For Ni2SiGe (Pmn2_1), the question is which thickness of a film with (100) faces gives a mean nearest-neighbour distance of 2.2721 Å, to within 0.0002 Å. It is answered with PBEsol calculations in VASP 6.6.1. No settings other than 5, 6.7, 8.4 and 10.1 Å are available for calculation.

A first run at 5 Å yields 2.2661 Å. The first run used a setting at one end of the available range, and its value was too low. Only settings on one side therefore remain, and the next is 8.4 Å, which gives 2.2727 Å. With the target bracketed by 5 Å and 8.4 Å, the next run is at 6.7 Å, which gives 2.2722 Å. This is within the tolerance, so the search ends.